Which of 11 crystals of space group Fmmm has a mean nearest-neighbour distance of 2.4161 Å, within 0.0200 Å? The mean nearest-neighbour distance is calculated for one candidate at a time with PBEsol in VASP 6.6.1. The table lists the known mean atomic mass of every candidate.

```
candidate       mean atomic mass (u)
SiSn                              73
CuGe2                             70
Cd2SnPb5Te6Se2                   144
CrFe2                             55
Nb2Ag                             98
Ta2W                             182
Li2AgAuO2                         58
In2TeS                            97
NbW2                             154
BaTeSe                           115
Sc2GeTe4                          96
```

Among crystals of space group Fmmm, a higher mean atomic mass has mostly gone with a larger mean nearest-neighbour distance in earlier results. The choice of candidates follows this rule.

The first calculation, of Sc2GeTe4, yields 2.8785 Å. To lower the result, CrFe2, with a lower mean atomic mass of 55 u, is calculated next: 2.4053 Å. The search ends here, as this crystal fulfils the requirement.